At which pressure does the effective hole mass of Li4GeCO6 (C2) reach 1.555 mₑ, to within 0.030 mₑ? Calculations with PBEsol in the unnamed code can answer that. Not every setting is open to calculation. Runs can be carried out at 0, 4, 8, 12 and 16 GPa only.

Starting at 4 GPa, the calculation gives 1.869 mₑ. The value is above the target. With a single point the direction is unclear, so the next run is at 8 GPa, giving 1.715 mₑ. Drawing a straight line through the last two results points to roughly 12.2 GPa. The closest setting on offer, 12 GPa, yields 1.612 mₑ. A straight line through the last two runs reaches the target at about 14.2 GPa. The nearest available setting is 16 GPa, which gives 1.536 mₑ. That is within the tolerance, so the search ends after four runs.